# Volume per atom of W2MoO9 (Cmmm) as a function of strain along [001] under uniaxial stress

For W2MoO9 (Cmmm), we searched for the strain along [001] under uniaxial stress at which the volume per atom equals 14.19 Å³ to within 0.03 Å³, using SevenNet-0 as implemented in SevenNet. The setting can take only the values -1.5, 0, +1.5 and +3 %, and no other values were available for the calculations.

A first run at 0 % gives 14.36 Å³. Our value is too high. We know that stretching a crystal usually gives it more volume, so the next setting to try is -1.5 %, and it yields 14.18 Å³. This is within the tolerance, so the search is complete. Between the runs, an interpolated estimate for exactly 14.19 Å³ is about -1.42 %.